At which biaxial strain in its plane does the minimum direct gap of ZnPbSe2 (single layer) hit 1.318 eV, within 0.060 eV? We find out by running GLLB-SC calculations in GPAW 26.7.0. We did not relax the structures in this step. That had already been done with PBE. We can run the calculations at 0, +1.5, +3 and +4.5 % and at no other settings.

Starting point: 0 %, which gives 2.175 eV.

Run one was already at the end of the range, and the value was too high. That leaves one direction to go, so the next run used +3 %. Result: 1.352 eV.

Close enough to the target of 1.318 eV, so we are done after two runs.